Target: a mean nearest-neighbour distance of 3.0187 Å, within 0.0400 Å. Candidates: 10 crystals of three elements. Method: PBE in GPAW 26.7.0, one candidate per run.

We already know the mean atomic mass of all candidates. The table shows it.

| candidate | structure | mean atomic mass (u) |
|---|---|---|
| CsB2C6 | Amm2 | 25 |
| CaTiO3 | P4mm | 27 |
| K2TaCl6 | Fm-3m | 52 |
| NbV3O10 | Amm2 | 29 |
| W2MoSi6 | C2/m | 70 |
| LuHgSn | half-Heusler | 165 |
| TiMoGe | P3m1 | 72 |
| FeCo3S8 | R-3 | 41 |
| CoRuSi2 | P4/mmm | 54 |
| ZrCoBi | half-Heusler | 120 |

Among crystals of three elements, those with a higher mean atomic mass mostly have a larger mean nearest-neighbour distance, according to earlier results. The search uses this trend.

1. The search begins with NbV3O10, which gives 1.7219 Å.
2. Below the target, the search moves to a higher mean atomic mass and takes LuHgSn (165 u). This gives 2.9927 Å.

It meets the target within the tolerance. The search ends after two runs.